Finding the biaxial strain in the (0001) plane that gives AlGa2N3 (P3m1) the right minimum direct gap

At what biaxial strain in the (0001) plane does AlGa2N3 (P3m1) arrive at a minimum direct gap of 4.058 eV, give or take 0.030 eV? The search below answers this with evGW0@r2SCAN calculations in VASP. The crystal structures used here had previously been brought to equilibrium with HSE06. Runs are available at -2, -1, 0, +1 and +2 % and at no other settings.

Starting at 0 %, the calculation returns 4.201 eV. Since the value is too high and the direction is not yet known, a second run is made at -1 %. It yields 4.255 eV.

On a linear estimate, the target lies at about +2.6 %. The nearest setting that can be used is +2 %, and it gives 3.990 eV. Fitting a straight line to the last two points puts the target near +1.2 %. At +1 %, the nearest setting available, the result is 4.130 eV. In the end no setting hits the mark. The neighbouring settings +1 % and +2 % give results that bracket the target of 4.058 eV, yet neither falls within the tolerance. The closer of the two is +2 %, at 3.990 eV, and a straight line between the two results would reach the target at roughly +1.5 %.